Here the task is to tune the share of Se replaced by S until the band gap of ZrSe2 (single layer) is 1.072 eV, within 0.040 eV. The runs are done with PBE in CP2K. For the geometry, we used structures that had already been relaxed with PBEsol. In this exercise, calculations are limited to 0, 33.3, 66.7, 83.3 and 100 %.

Our first run is at 0 %. The result is 0.377 eV.
Our first run sat at the end of the range of settings, and its value came out too low. Only settings on one side remain, so we try 33.3 % next, which gives 0.581 eV.
The direction was right, the step too small. At 66.7 %, further along, the result is 0.814 eV.
That moved toward the target, but not far enough. The next run is further on, at 100 %, and gives 1.098 eV.
This lies within the tolerance of the target, so no further runs are needed.
By interpolation, the setting for exactly 1.072 eV is about 97.0 %.

The table below lists all the runs described above, in the order in which they were made.

```
share replaced (%)  band gap (eV)
0                           0.377
33.3                        0.581
66.7                        0.814
100                         1.098
```